The question is which of 9 crystals that contain indium has a Young's modulus of 49 GPa, within 1 GPa. I calculated candidates one at a time using r2SCAN+D3(BJ) in GPAW.

The formation energy of each candidate is already known from earlier calculations, and I list it in the table below.

| candidate | structure | formation energy (eV/atom) |
|---|---|---|
| In4Se3S | P3m1 | −0.6893 |
| GaInS2 | P-6m2 | −0.7754 |
| AlGaIn2Te4 | P3m1 | −0.4310 |
| GaIn3Te4 | P3m1 | −0.4315 |
| AlInTe2 | P-6m2 | −0.4303 |
| AlGaInP3 | P3m1 | −0.5077 |
| In2SeS | Cm | −0.7015 |
| In2TeSe | P3m1 | −0.5416 |
| GaIn3Se4 | P3m1 | −0.6551 |

I chose the next candidate using a trend from earlier results for crystals that contain indium: where the formation energy is higher, the Young's modulus is mostly lower.

I began with GaIn3Se4 and got 40 GPa.

Too low. I moved to In2SeS, whose formation energy is lower at −0.7015 eV/atom, and got 50 GPa.

That matches the target of 49 GPa within the tolerance, so this crystal is the one, found after two runs.